Biaxial strain in the (0001) plane as a means of setting the band gap of LaScFeBiO6 (R3)

At what biaxial strain in the (0001) plane does the band gap of LaScFeBiO6 (R3) reach 0.896 eV, within 0.004 eV? We answer this with PBEsol calculations in GPAW. Runs are limited to 0, +0.8, +1.6 and +2.4 %, and no intermediate settings are available.

At 0 %, the starting point, the result is 0.806 eV. A value that is too low at the outermost setting leaves only one direction for the search. The next run therefore used +0.8 %, and the value obtained was 0.848 eV.

From the last two runs, a linear estimate puts the target at roughly +1.71 %. The run at +1.6 %, the nearest available setting, gives 0.873 eV. A linear estimate from the last two results places the target near +2.34 %. We therefore run at +2.4 %, the closest available setting, and obtain 0.893 eV. The deviation from the target is now within the tolerance. In all, four runs were made.